The question is which of 14 crystals of space group P4/mmm has a density of states near the Fermi level of 0.091 states/eV per atom, within 0.010 states/eV per atom. The density of states near the Fermi level is calculated with r2SCAN+D3(BJ) in VASP, one candidate at a time.

For every candidate, the mean atomic mass is known in advance:

| candidate | mean atomic mass (u) |
|---|---|
| GaInTe2 | 110 |
| GaInSe2 | 86 |
| HgGeF6 | 48 |
| PbP | 119 |
| Li2MgCuF6 | 22 |
| Al2SbP | 52 |
| CsLaPb2O6 | 78 |
| ScAuO2 | 68 |
| HgSnF6 | 54 |
| HgPbF6 | 65 |
| LiCdH2 | 30 |
| GaInS2 | 62 |
| HgSiF6 | 43 |
| InAuO2 | 86 |

In earlier results for crystals of space group P4/mmm, the density of states near the Fermi level was mostly higher where the mean atomic mass was higher. I took this as the guide for the search.

HgGeF6 comes first. The calculation gives 0.104 states/eV per atom. The value is too high, so a lower mean atomic mass is needed. HgSiF6, at 43 u, gives 0.084 states/eV per atom. This is the crystal in question. The search is finished after two runs.